# On the biaxial strain in the (001) plane required for a specified mean nearest-neighbour distance in GaIn2As2P (Cm)

This section seeks the biaxial strain in the (001) plane for which GaIn2As2P (Cm) attains a mean nearest-neighbour distance of 2.4451 Å, allowing a deviation of 0.0020 Å. The mean nearest-neighbour distance is calculated with r2SCAN+D4 using the unnamed code. Runs were possible at -2, -1, 0, +1 and +2 % only, and the discussion below is confined to these settings.

At +1 %, the initial calculation yields a value of 2.4659 Å.

At −1 %, the calculation gives 2.4463 Å. This setting was selected because the preceding value was too high and because stretching a crystal usually moves its atoms apart. With this result, the target of 2.4451 Å is met within the tolerance, and the search concludes after two runs.